Search for a given density of states near the Fermi level among crystals that contain carbon

Among 11 crystals that contain carbon, one is sought whose density of states near the Fermi level equals 0.26 states/eV per atom, to within 0.01 states/eV per atom. Candidates are calculated one after another with LDA, using SIESTA 5.4.2. The atomic positions and cell shapes were taken from earlier relaxations carried out with PBE+D3(BJ).

For all candidates, the mean atomic mass is available beforehand and appears in the table that follows.

| candidate | mean atomic mass (u) |
|---|---|
| TaPC2 (P3m1) | 58.99 |
| Ta4C3 (R-3m) | 108.55 |
| WSeC (Pmn2_1) | 91.61 |
| VBiC2 (P3m1) | 70.99 |
| ZnSiCS (R3m) | 34.38 |
| Zr4C3 (R-3m) | 57.28 |
| Nb2CS2 (P-3m1) | 52.39 |
| Y2C2IBr (Cm) | 68.11 |
| BeSiTeC (R3m) | 44.18 |
| SnC3 (Pmm2) | 38.69 |
| Nb4C3 (R-3m) | 58.24 |

Prior results for crystals that contain carbon suggest that the density of states near the Fermi level is mostly higher where the mean atomic mass is higher, and the search makes use of this relation. The first calculation concerns Y2C2IBr and yields a density of states near the Fermi level of 0.28 states/eV per atom. As the result is too high, TaPC2 is chosen next, its mean atomic mass of 58.99 u being lower. It produces 0.26 states/eV per atom. The value lies within the tolerance of the target, and the crystal sought has been identified after two runs.